# Finding a target band gap among crystals of space group Pmn2_1

The aim was to find which of 8 crystals of space group Pmn2_1 had a band gap of 1.75 eV, within 0.10 eV. The band gap was calculated for one candidate at a time with HSE06@PBE in GPAW. All crystal structures came from an earlier relaxation with PBEsol.

Each candidate's mean atomic mass was known beforehand, as listed here.

\begin{tabular}{lr}
\hline
candidate & mean atomic mass (u) \\
\hline
GaCd2AgS4 & 66.3 \\
ZnBeO2 & 26.6 \\
AlCd2AgS4 & 61.0 \\
ZrGeO4 & 38.0 \\
Sn2SeS & 87.1 \\
Al2AsP & 40.0 \\
AlInP2 & 50.9 \\
MgCdSn2O6 & 47.0 \\
\hline
\end{tabular}

Earlier results for crystals of space group Pmn2_1 showed that those with a higher mean atomic mass mostly had a smaller band gap. This guided the choice of candidates. The search started from ZrGeO4, which gave 5.76 eV. Being too high, this pointed to a crystal with a higher mean atomic mass. The choice was Sn2SeS, with 87.1 u, and it gave 0.94 eV. To raise the value, a lower mean atomic mass was needed. GaCd2AgS4, with a mean atomic mass of 66.3 u, came next and gave 2.18 eV. The search ended without a match. Based on the results obtained and the rule that guided the search, the wanted crystal was expected to have a mean atomic mass between 66.3 u and 87.1 u, but none of the untried candidates fell in that range. The closest result was that of GaCd2AgS4, at 2.18 eV.